Finding the share of Te replaced by Se that gives BiSbTe3 (R3m) a chosen formation energy

The question is which share of Te replaced by Se brings the formation energy of BiSbTe3 (R3m) to -0.328 eV/atom, within 0.008 eV/atom. Runs with PBE+D3(BJ) in the unnamed plane-wave code are used to find it. Each calculation must use one of the settings 0, 33.3, 66.7 and 100 %. Settings outside this list are not available.

The first run, at 66.7 %, gives -0.300 eV/atom. The value exceeds the target. A second setting, 0 %, is tried to see how the result responds. It gives -0.177 eV/atom. This step went in the wrong direction. A run at 100 %, on the other side, yields -0.333 eV/atom. The target was -0.328 eV/atom, and this result lies within the tolerance. The search therefore ends. The setting for exactly -0.328 eV/atom, interpolated between the runs, is about 95.0 %.

The runs described above are summarised below in chronological order.

| share replaced (%) | formation energy (eV/atom) |
|---|---|
| 66.7 | -0.300 |
| 0 | -0.177 |
| 100 | -0.333 |